We want the pressure of GeTe (R3m) to come to -1.7 GPa, within 0.2 GPa, by changing the biaxial strain in the plane normal to [001]. Calculations with r2SCAN in the unnamed plane-wave code show when it does. Keep in mind that runs can be done at -2.84, -0.8, +3.06 and +3.81 % and nowhere in between.

The first run, at +3.81 %, gives -2.1 GPa. The value is too low. Since stretching a crystal lowers the pressure in it, the next setting to try is -0.8 %, which gives 0.5 GPa. Draw a straight line through the last two results: it hits the target near +3.10 %. The nearest setting we can use is +3.06 %, and it gives -1.7 GPa. This is within the tolerance, so the search stops here.